# Finding the shear strain between [100] and [010] at which Ta2O5 (Cmmm) reaches a target minimum direct gap

I looked for the shear strain between [100] and [010] that brings the minimum direct gap of Ta2O5 (Cmmm) to 3.427 eV, within 0.010 eV, using r2SCAN in the unnamed code and trying one setting after another. The settings open to us are 0, +1.8, +3.6 and +5.4 %, and no other values can be run.

The first run, at +1.8 %, gave 3.351 eV.

It was too low, and without a second point I had no idea which way to go, so I ran +5.4 % as well, giving 3.516 eV.

A straight line through the last two runs reaches the target at about +3.5 %, and the nearest setting available is +3.6 %, which gave 3.423 eV.

Since this lies within the tolerance, the search was complete after three runs.